Determination of the biaxial strain in the (0001) plane that yields a prescribed volume per atom in CdH2O2 (P-3m1)

For CdH2O2 (P-3m1), the biaxial strain in the (0001) plane giving a volume per atom of 9.48 Å³ within 0.01 Å³ is searched for, using PET-MAD-S 1.6+D3(BJ) as implemented in UPET 0.3.1. The settings considered here are restricted to -2.4, -1.6, -0.8 and 0 %.

The search is begun at 0 %, where 9.77 Å³ is found. It is known that stretching a crystal usually gives it more volume. With the current value too high, the calculation was therefore repeated at -1.6 %, which yielded 9.58 Å³. A linear estimate from the last two runs places the target near -2.44 %. The closest setting available is -2.4 %, and it yields 9.48 Å³. This lies within the tolerance, and the search was concluded after three runs.